For Zn2TeSe (P3m1), the aim is a density of 5.63 g/cm³, within 0.01 g/cm³. The question is what biaxial strain in the (10-10) plane gets there, and PET-OMAD-S calculations in UPET answer it. Here the choice is restricted: a run can be set up at -2, -1, 0, +1 and +2 %, but nowhere else.

The search opens at −2 %, with a result of 5.69 g/cm³.

The result so far is too high, and physics points the way: stretching a crystal usually lowers its density. Moving accordingly to −1 % gives 5.63 g/cm³.

That meets the target within the tolerance, so no further runs are needed.